This search varies the biaxial strain in the (0001) plane for PtSe2 (CdI2 type). The target is a volume per atom of 20.72 Å³, give or take 0.01 Å³. The calculations use rev-vdW-DF2 in VASP 6.6.1. The settings available for runs are 0, +0.5, +1 and +1.5 %, and no others.

The search begins with a run at 0 %, which gives 20.58 Å³. So far the result is too low. Since stretching a crystal usually gives it more volume, the next run uses +0.5 %. The result is 20.63 Å³. A straight line through the last two runs reaches the target at about +1.40 %. The nearest available setting is +1.5 %. It gives 20.72 Å³. This falls within the tolerance of the target value, 20.72 Å³. The search ends after three runs.